Screening crystals that contain calcium for a chosen value of volume per atom

Which of the 13 crystals that contain calcium has a volume per atom of 9.95 Å³, within 0.30 Å³? We calculate the volume per atom of one candidate after another with rVV10 in the unnamed code. The following list gives the known mean atomic mass for all candidates.

```json
[
  {"candidate": "CaB6", "structure": "Pm-3m", "mean atomic mass (u)": 14.99},
  {"candidate": "CaO", "structure": "rock salt", "mean atomic mass (u)": 28.04},
  {"candidate": "Ca2NbBiO6", "structure": "Pmm2", "mean atomic mass (u)": 47.80},
  {"candidate": "KCa2OsO6", "structure": "Fm-3m", "mean atomic mass (u)": 40.55},
  {"candidate": "CaHfBr6", "structure": "Pmma", "mean atomic mass (u)": 87.25},
  {"candidate": "CaCl2O4", "structure": "Ccce", "mean atomic mass (u)": 25.00},
  {"candidate": "Ca2GeSnF8", "structure": "P4mm", "mean atomic mass (u)": 35.29},
  {"candidate": "SrCaZrSnO6", "structure": "F-43m", "mean atomic mass (u)": 43.36},
  {"candidate": "CaSnO2", "structure": "P4mm", "mean atomic mass (u)": 47.70},
  {"candidate": "Ca2CuOsO6", "structure": "Fm-3m", "mean atomic mass (u)": 42.99},
  {"candidate": "CaH6C2", "structure": "P2_1/c", "mean atomic mass (u)": 7.79},
  {"candidate": "CaAlSiH", "structure": "P3m1", "mean atomic mass (u)": 24.04},
  {"candidate": "Ca2TiSnO6", "structure": "P4mm", "mean atomic mass (u)": 34.27}
]
```

To decide which candidate to try, we rely on earlier results for crystals that contain calcium, in which those with a higher mean atomic mass mostly also have a larger volume per atom.

1. CaAlSiH is calculated first, and its volume per atom is 17.61 Å³.
2. The result is too high, so we pick CaH6C2, which has a lower mean atomic mass of 7.79 u. Its calculation gives 9.21 Å³.
3. A straight line through the last two results puts the target at a mean atomic mass of about 9.22 u. Of the candidates left, CaB6 comes nearest with 14.99 u, and it gives 10.15 Å³.

We have therefore found the crystal in question and can stop here.